# The density of CuAuSn2 (P-3m1) as the strain along [1-100] under uniaxial stress is varied

This section finds the strain along [1-100] under uniaxial stress that gives CuAuSn2 (P-3m1) a density of 10.191 g/cm³, within 0.004 g/cm³. All runs used PET-OMAD-S as implemented in UPET. Only -1.5, -0.75, 0, +0.75 and +1.5 % are available as settings for the runs.

The run at +0.75 % gives 10.175 g/cm³.
It is known that stretching a crystal usually lowers its density. The result so far was too low, so the next setting was -0.75 %. This gave 10.214 g/cm³.
The linear estimate is +0.13 %. The nearest setting we can use is 0 %. It gives 10.192 g/cm³.
This meets the target within the tolerance. The search required three runs.